### Screening crystals that contain nickel for a target density of states near the Fermi level

Target: a density of states near the Fermi level of 1.077 states/eV per atom, within 0.030 states/eV per atom, among 12 crystals that contain nickel. Candidates are calculated one at a time with vdW-DF2 in SIESTA. Before these calculations, all structures had been relaxed with PBEsol. The mean atomic mass of each candidate is already known:

| candidate | structure | mean atomic mass (u) |
|---|---|---|
| Fe3CoNiPt | Pm | 80.0 |
| MnNi | CsCl type | 56.8 |
| CoNiB | Ima2 | 42.8 |
| Zr2InCoNi | Cmmm | 83.0 |
| NiSi | Pnma | 43.4 |
| MnFe2NiPt2 | P4/mmm | 102.6 |
| NiSi | P2_13 | 43.4 |
| NiSi2 | fluorite | 38.3 |
| LaNiBN | P4/nmm | 55.6 |
| MnCoNiPt | Pmmm | 91.9 |
| Ni2B | I4/mcm | 42.7 |
| In2NiSnO6 | P-6m2 | 50.3 |

For crystals that contain nickel, earlier results indicate that mean atomic masses and densities of states near the Fermi level mostly rise together. Candidates are chosen accordingly.

1. Candidate 1, NiSi (P2_13): density of states near the Fermi level 0.322 states/eV per atom.
2. The value is too low. MnCoNiPt, with a higher mean atomic mass of 91.9 u, comes next and gives 1.229 states/eV per atom.
3. The last two results, joined by a straight line, place the target near a mean atomic mass of 83.8 u. Zr2InCoNi, with 83.0 u, is closest of those left. Result: 0.696 states/eV per atom.

The search ended without a match. The results so far and the search rule place the wanted mean atomic mass between 83.0 u and 91.9 u. No untried candidate falls in that range. The closest result was for MnCoNiPt, at 1.229 states/eV per atom.